Calculations with PET-OMat-S+D3(BJ) in UPET 0.3.1 show at which biaxial strain in the (001) plane the density of Al5GaAs6 (Pmm2) comes to 4.03 g/cm³, within 0.01 g/cm³. The calculations can be done at -3, -1.5, 0, +1.5 and +3 % only.

First, a run at 0 %. It gives 3.97 g/cm³. The value so far is too low. It is known that stretching a crystal usually lowers its density. The next run therefore used −1.5 % and gave 4.03 g/cm³. The result lies within the tolerance. No further runs are needed.